The question addressed here is at which biaxial strain in its plane the band gap of GeBiSbS4 (single layer) comes to 0.723 eV within 0.009 eV. Calculations with PBE in Quantum ESPRESSO 7.5 provide the answer. A relaxation with PBEsol preceded these calculations and supplied the crystal structures. Runs can be carried out at 0, +0.5, +1 and +2 %, and at no other setting.

The first run, at 0 %, gives 0.772 eV. The value from the first run, made at the end of the available range, is too high. The search accordingly moves to the settings that remain on one side, beginning with +1 %, which gives 0.672 eV. Following a straight line through the two latest results leads to about +0.49 %. The nearest setting, +0.5 %, produces 0.729 eV. The target of 0.723 eV is thereby met within the tolerance, and the search ends after three runs.